Finding the biaxial strain in the (100) plane that gives Ta4Co7Cu (C2/m) a chosen strain normal to the plane

Using GPAW with PBEsol, runs at several values of the biaxial strain in the (100) plane are made until the strain normal to the plane of Ta4Co7Cu (C2/m) is within 0.1 % of 0.7 %. Runs are available only at the following settings: -1, -0.5, +0.5 and +1 %.

Starting at +1 %, the calculation gives -0.7 %. Going to -0.5 % is the natural next step, because the value is too low and a crystal that is stretched in a plane usually gets thinner across it. The run at -0.5 % gives 0.4 %. The last two runs, joined by a straight line, give an estimate of about -0.91 %. The next run therefore goes to -1 %, the nearest available setting, giving 0.7 %. That is within the tolerance, so the search ends here.